# Selecting one of the films with (101) faces that contain oxygen by its minimum direct gap

Calculations with PBEsol in Quantum ESPRESSO 7.5 are run on 10 films with (101) faces that contain oxygen, one after the other, until one has a minimum direct gap of 2.99 eV within 0.10 eV. The table below lists the mean nearest-neighbour distance of each candidate from earlier calculations.

| candidate | crystal structure | film | mean nearest-neighbour distance (Å) |
|---|---|---|---|
| Ba3In2O6(101) | I4/mmm | 12.4 Å | 2.2385 |
| Bi2SeO2(101) | I4/mmm | 7.4 Å | 2.3201 |
| Hf2N2O(101) | I4/mmm | 7.4 Å | 1.9985 |
| CaWO4(101) | I4_1/a | 9.5 Å | 1.8817 |
| Sc2BiBrO4(101) | P4/mmm | 3.6 Å | 2.0859 |
| Bi2SO2(101) | I4/mmm | 7.3 Å | 2.2943 |
| SnO2(101) | rutile | 8.0 Å | 2.0330 |
| Bi2TeO2(101) | I4/mmm | 11.3 Å | 2.4120 |
| Zr4HfO10(101) | I4/m | 8.5 Å | 2.0275 |
| ZrO2(101) | P4_2/nmc | 5.9 Å | 2.0865 |

For films with (101) faces that contain oxygen, a larger mean nearest-neighbour distance mostly goes with a smaller minimum direct gap. The choice of candidate follows this. CaWO4(101) is calculated first. The minimum direct gap is 4.24 eV. The value is above the target, so we pick a larger mean nearest-neighbour distance. SnO2(101) has 2.0330 Å and gives 0.80 eV. The linear estimate for the mean nearest-neighbour distance is about 1.9367 Å. Hf2N2O(101) comes closest among the remaining candidates, at 1.9985 Å. Result: 3.01 eV. This meets the target of 2.99 eV. The search ends here.